Among 14 crystals of space group I-42m, is there one whose band gap comes to 1.20 eV, within 0.05 eV? The band gap of each candidate is worked out in turn, using r2SCAN in the unnamed plane-wave code.

The table below gives the mean atomic mass, already known, for each of the candidates.

```
candidate  mean atomic mass (u)
Mg3ZnS4                   33.32
Ga4AsP3                   55.84
Cd3HgTe4                 131.03
InB3As4                   55.87
Ga3BAs4                   64.96
BeCu2SiS4                 36.55
Al3GaSb4                  79.71
Ga4PN3                    43.99
Ga4As3N                   64.71
Cd3HgS4                   83.26
Ga4SbAs3                  78.18
Ga3InAs4                  77.96
AlB3Sb4                   68.31
Ga4P3N                    48.23
```

Earlier results for crystals of space group I-42m show that those with a higher mean atomic mass mostly have a smaller band gap, which helps to guide the choice.

We start with Cd3HgTe4, which gives 0.72 eV.

The result falls short, pointing to a crystal with a lower mean atomic mass. We take Cd3HgS4, at 83.26 u, and obtain 1.07 eV.

A straight line through the last two points suggests a mean atomic mass near 65.52 u. Of those left, Ga3BAs4 (64.96 u) comes closest, and yields 1.19 eV.

This crystal is the one the search set out to find.